**Screening crystals of space group I-4m2 for a specified elastic constant C44**

Problem: 9 crystals of space group I-4m2 are candidates for an elastic constant C44 of 241 GPa, within 2 GPa. We calculate them one by one with PBEsol in Quantum ESPRESSO.

From earlier calculations, the candidates have the following values of mean nearest-neighbour distance.

```
candidate   mean nearest-neighbour distance (Å)
AlIn2P3                                    2.46
GeSnO4                                     1.93
SiGe9                                      2.44
ZrHfSiGeO8                                 1.76
AlB2N3                                     1.65
AlIn2N3                                    2.03
AlIn2AsP2                                  2.48
AlIn2As3                                   2.55
Sc2InN3                                    2.10
```

Use the trend found earlier for crystals of space group I-4m2: a larger mean nearest-neighbour distance mostly means a lower elastic constant C44. The first candidate is AlIn2N3, with an elastic constant C44 of 96 GPa. To bring the value up, we choose a smaller mean nearest-neighbour distance. ZrHfSiGeO8 has 1.76 Å and gives 95 GPa. Against the rule of thumb, ZrHfSiGeO8 lands further from the target. Clearly mean nearest-neighbour distance alone does not decide, and we continue. Since the value is too low, AlB2N3 follows, its mean nearest-neighbour distance being smaller at 1.65 Å. It yields 240 GPa. This is the one looked for. It agrees with 241 GPa within the tolerance.